## LaTi3Si4 (Pm): search over share of Si replaced by Sb for a target lattice parameter b

Using LDA in VASP, I vary the share of Si replaced by Sb until the lattice parameter b of LaTi3Si4 (Pm) is 3.76 Å to within 0.01 Å. For this, I am restricted to runs at 0, 6.25, 12.5 and 25 %.

The first run, at 6.25 %, gives 3.71 Å. Below target. One run is not enough to choose a direction, so next is 12.5 %, giving 3.76 Å. Close enough to 3.76 Å. Search done.